Among 10 crystals of four elements, I look for one with an effective hole mass of 0.335 mₑ, allowing 0.050 mₑ either way. Each candidate is calculated separately with TPSS in VASP 6.6.1.

For each candidate, the minimum direct gap is known from earlier calculations and is given here.

| candidate | minimum direct gap (eV) |
|---|---|
| AlGaIn2N4 (Pm) | 0.50 |
| LaLuAl2O6 (P4/mmm) | 3.73 |
| Cs3SbAsBr9 (P3m1) | 2.22 |
| HfSi4GeN8 (R3m) | 1.58 |
| MgCdTeS (R3m) | 0.96 |
| Y2ScInN4 (Pmmm) | 0.69 |
| Cs3SbAsCl9 (P3m1) | 2.71 |
| Zr2HfTiO8 (P1) | 2.92 |
| ScTaSn2O6 (Amm2) | 2.48 |
| Si4GePbN8 (R3m) | 1.10 |

I choose the next candidate using a trend from earlier results: in crystals of four elements, a larger minimum direct gap mostly comes with a larger effective hole mass.

I begin the search with HfSi4GeN8 and obtain an effective hole mass of 0.635 mₑ. That is too high, so I turn to a crystal with a smaller minimum direct gap: Si4GePbN8, whose minimum direct gap is 1.10 eV. It gives 0.957 mₑ. With Si4GePbN8 the value moved the wrong way, which shows that the minimum direct gap is not the only thing that matters. The search goes on. Since the value is too high, I choose a crystal with a smaller minimum direct gap, namely AlGaIn2N4 at 0.50 eV. Its result is 0.232 mₑ. A straight line through the last two results puts the target at a minimum direct gap of about 0.59 eV. Of the crystals left, Y2ScInN4 comes nearest, with 0.69 eV, and it gives 0.337 mₑ. This crystal meets the requirement, so no further candidates need to be checked.